Matching a wanted shear modulus within crystals that contain cadmium

Which of 12 crystals that contain cadmium has a shear modulus of 80.3 GPa, within 2.0 GPa? The shear modulus is calculated with MACE-MPA-0 in MACE 0.3.16, one candidate at a time. For each candidate, the volume per atom is known from earlier work. The table collects these results.

```
candidate,structure,volume per atom (Å³)
CdCu2SnSe3S,Cm,24.40
Mg5Cd2O7,R-3m,10.75
Mn5CdSe6,C2/m,20.98
CdSnPb4Te6,P-3m1,33.77
CdTe,NiAs type,29.05
CdCN2,R-3m,13.75
ZrCdO3,R-3,13.88
CaCdHg6S8,P-42m,27.57
MnCd3S4,Pmm2,25.16
CdPt3,Cu3Au type,16.47
CdSnAs2,R-3m,23.22
Mg2ZnCdW4O16,C2,12.00
```

The choice follows a trend seen in earlier results for crystals that contain cadmium. Those with a larger volume per atom mostly have a lower shear modulus.

The search begins with CdSnPb4Te6, which gives a shear modulus of 15.9 GPa. Since the result is too low, Mg2ZnCdW4O16 comes next. Its volume per atom of 12.00 Å³ is smaller. The calculation gives 52.0 GPa. Too low. The next candidate should have a smaller volume per atom. Mg5Cd2O7, at 10.75 Å³, gives 79.3 GPa. This meets the target of 80.3 GPa, so the search ends here.